### Finding the biaxial strain in the (001) plane at which FeOF (Pmn2_1) reaches a target band gap

For FeOF (Pmn2_1), which biaxial strain in the (001) plane brings the band gap to 1.66 eV, within 0.01 eV? We calculate it with r2SCAN, using VASP 6.6.1. The available runs are at -3.6, -2.4, -1.2 and 0 % only.

We start at 0 % and get 1.76 eV. The first run used an end of the available range and gave a value above the target. Only settings on one side remain, so −1.2 % is run next. It gives 1.71 eV. A straight line through the last two runs reaches the target at about −2.4 %. The nearest available setting is −2.4 %, and it gives 1.66 eV. This is close enough to 1.66 eV, within the tolerance. The search ends after three runs.

Here are all of those runs together, in the order we ran them.

| strain (%) | band gap (eV) |
|---|---|
| 0 | 1.76 |
| −1.2 | 1.71 |
| −2.4 | 1.66 |